### Searching crystals of space group P3m1 that contain oxygen for a target effective electron mass

The task is to find, among 11 crystals of space group P3m1 that contain oxygen, one with an effective electron mass of 0.4 mₑ, to within 0.1 mₑ. Each candidate is calculated separately with r2SCAN in the unnamed plane-wave code.

Earlier calculations give the band gap for every candidate, as listed below.

<table>
<tr><th>candidate</th><th>band gap (eV)</th></tr>
<tr><td>Ba3Sr2Ta2Nb2O15</td><td>3.667</td></tr>
<tr><td>MgZn2Ge3O6</td><td>0.617</td></tr>
<tr><td>Zn2CdO3</td><td>0.391</td></tr>
<tr><td>MgZnCd2O4</td><td>0.588</td></tr>
<tr><td>NaLiO2</td><td>2.554</td></tr>
<tr><td>RbK2Nb3O9</td><td>2.841</td></tr>
<tr><td>MgZnSnO3</td><td>1.314</td></tr>
<tr><td>Rb2KNb3O9</td><td>2.942</td></tr>
<tr><td>Rb2KTaNb2O9</td><td>2.846</td></tr>
<tr><td>BaSr4Ta2Nb2O15</td><td>3.677</td></tr>
<tr><td>Rb2KTa2NbO9</td><td>2.804</td></tr>
</table>

For crystals of space group P3m1 that contain oxygen, previous results suggest a simple guide: where the band gap is larger, the effective electron mass is mostly larger as well. The candidates are picked with this in mind.

First calculated is RbK2Nb3O9, and the result is 0.9 mₑ.

Because this is too high, we try MgZn2Ge3O6, which has a smaller band gap (0.617 eV), and obtain 0.4 mₑ.

That is within the tolerance of the target, and this crystal is the one we wanted.